Which biaxial strain in the (0001) plane gives Ga3InSe2S2 (P3m1) a band gap of 0.560 eV, within 0.030 eV? To find out, we ran PBE+D3(BJ) calculations in VASP at several settings. Only the settings 0, +1, +2 and +3 % were available for the runs.

The initial setting is 0 %, and it gives 0.944 eV.

With the first run at the extreme setting and its value too high, there is no room to move outward. The search proceeds with +1 % and obtains 0.739 eV.

From a straight line through the latest two values, the target falls at roughly +1.9 %. Running the nearest setting, +2 %, gives 0.544 eV.

This lies within the tolerance, which completes the search.